# The volume per atom of RuAs2 (Pnnm) as a function of biaxial strain in the (001) plane

The aim here is to find the biaxial strain in the (001) plane that gives RuAs2 (Pnnm) a volume per atom of 16.430 Å³, within 0.050 Å³. I ran the calculations with PBEsol in Quantum ESPRESSO 7.5. The available settings are -1, 0, +1 and +2 %. No runs are possible between or beyond these values.

I started at 0 %, which gave 16.553 Å³.

The value so far is too high. Since stretching a crystal usually gives it more volume, I moved to -1 %, which gave 16.317 Å³.

This search ended without a match. -1 % and 0 % are next to each other among the available settings, and their results enclose 16.430 Å³, yet both fall outside the tolerance. I record -1 % as the closest, with 16.317 Å³. Interpolating linearly between them puts the target at about -0.5 %.